The target is a lattice parameter a of 5.8108 Å for SrSnO3 (I4/mcm), with a tolerance of 0.0040 Å. The setting varied is the share of Sn replaced by Zr. Each run uses PBE in the unnamed code. Calculations are available only at 0, 25, 50, 75 and 100 %.

The first run is at 0 %. It gives 5.7344 Å. A value that is too low came from the first run. That run used a setting at the end of the range. The remaining candidates all lie on one side. 50 % comes next. The result is 5.7838 Å.

A linear estimate gives about 77 %. The run is made at 75 %, as close as the settings allow. The result is 5.7964 Å. The change was in the right direction but too small. So the search moves on to 100 %. The value there is 5.8095 Å. The result matches the target of 5.8108 Å within the tolerance. No further run is needed.